**Finding the right thickness of a film with (110) faces for a target surface energy in NbP (I4_1md)**

For NbP (I4_1md), I searched for the thickness of a film with (110) faces that sets its surface energy to 2.495 J/m², within 0.004 J/m², using PBEsol in Quantum ESPRESSO. The settings available to me were limited to 3.5, 5.9, 8.2 and 10.6 Å.

I began with 10.6 Å, which gives 2.504 J/m². At the edge of the available range, the first setting gives a value above the target. The search is thus restricted to one side. Setting 5.9 Å is tried next and yields 2.486 J/m².

5.9 Å and 10.6 Å lie on either side of the target, so 8.2 Å is the natural next step. It gives 2.495 J/m². That result lies within the tolerance, so three runs were all it took.